### Finding the biaxial strain in the (0001) plane that gives Ga4SbAs2P (R3m) a chosen density

For Ga4SbAs2P (R3m), we look for the biaxial strain in the (0001) plane that gives a density of 4.992 g/cm³, to within 0.010 g/cm³. Each run is a PBEsol calculation in VASP. The choice is restricted to 0, +1, +2 and +3 %, since these are the only settings at which a run can be made.

We begin at 0 % and obtain 5.151 g/cm³.

So far the value is too high. Physics gives a clear hint here: stretching a crystal usually lowers its density. Following that hint, we move to +1 % and obtain 5.072 g/cm³.

Drawing a straight line through the last two results, we expect the target at roughly +2.0 %. We run at +2 %, the closest available setting, and obtain 4.996 g/cm³.

This meets the tolerance, and no further runs are needed.